## Finding a crystal with a given minimum optical phonon frequency among crystals of four elements

The aim was to find, among 13 crystals of four elements, a crystal with a minimum optical phonon frequency of 27.24 cm⁻¹ within 4.00 cm⁻¹. Calculations used PBEsol in the unnamed code, one candidate after another.

The candidates and their bulk modulus, taken from earlier calculations, are given below.

| candidate | structure | bulk modulus (GPa) |
|---|---|---|
| ZnCdHgSe3 | P3m1 | 54 |
| TiTaSi2C4 | P3m1 | 200 |
| TiTa2NbN4 | Pmm2 | 330 |
| Al4CoNi2Ir | Pmmm | 195 |
| Hg6TeSeS4 | P3m1 | 54 |
| InBSbN | R3m | 96 |
| NbAlPtRu | P4mm | 227 |
| ZrHfSiC | P4/mmm | 161 |
| ZrHfV2N4 | P4/mmm | 257 |
| Ti2CoNi2Si4 | P3m1 | 174 |
| Li2InBS4 | I-4 | 51 |
| Zr2Cr2ReW | C2/m | 222 |
| La2MgHfO6 | R3 | 113 |

We guided the choice by a trend seen in earlier results for crystals of four elements. Those with a higher bulk modulus mostly show a higher minimum optical phonon frequency.

We began with ZrHfV2N4, which gives 97.47 cm⁻¹. The result exceeds the target. La2MgHfO6, with its lower bulk modulus of 113 GPa, gives 25.39 cm⁻¹. It is therefore the crystal we were looking for. The search took two runs.